### Finding the thickness of a film with (10-10) faces that gives Al6Cu2Ru (P-3m1) a chosen work function

Here the thickness of a film with (10-10) faces serves as the setting to be tuned. The goal is a work function of 4.513 eV for Al6Cu2Ru (P-3m1), within 0.010 eV, as calculated with PBE in CP2K. The available runs cover the settings 3.5, 7.1, 10.6 and 14.1 Å. No other setting can be run.

Starting at 10.6 Å, the calculation returns 4.462 eV. The result lies below the target. To find the direction, a second run follows at 3.5 Å, giving 4.220 eV. The change led away from the target. Reversing direction, the next run is at 14.1 Å. It gives 4.511 eV. This result lies within the tolerance, so the search ends here.

For reference, the following table gathers the runs in their original order.

```
thickness (Å),work function (eV)
10.6,4.462
3.5,4.220
14.1,4.511
```